We searched 13 crystals that contain bismuth for one with a formation energy of −2.390 eV/atom (within 0.090 eV/atom). Candidates were calculated one after another with MACE-MPA-0 in MACE.

The table below lists the mean nearest-neighbour distance of each candidate, taken from earlier calculations.

```
candidate,mean nearest-neighbour distance (Å)
LaAlBi2O6 (R3),2.0818
CuBiO2 (P3m1),2.3207
KLi6BiO6 (R-3m),2.0712
Al4BiSbAs2 (R3m),2.5411
LiTbBi (half-Heusler),2.8791
Ca2NbBiO6 (I4/m),2.1410
La2Bi (I4/mmm),3.3687
BiSbTe2Se (Cm),3.0030
Au3Bi2PS6 (P-3m1),2.7103
YAlGaBiO6 (R3),2.0224
PtBi (NiAs type),2.8513
ScBiO3 (P-3m1),2.2483
BaSrFeBiSe6 (F-43m),2.7324
```

Earlier results for crystals that contain bismuth showed that those with a larger mean nearest-neighbour distance mostly have a higher formation energy. This guided the choice of candidates. The search began with Ca2NbBiO6. Its formation energy was −2.484 eV/atom. The result fell short of the target, so we went to ScBiO3, whose mean nearest-neighbour distance of 2.2483 Å is larger. It gave −2.368 eV/atom. It was within the tolerance, so this crystal was the one sought and the search stopped.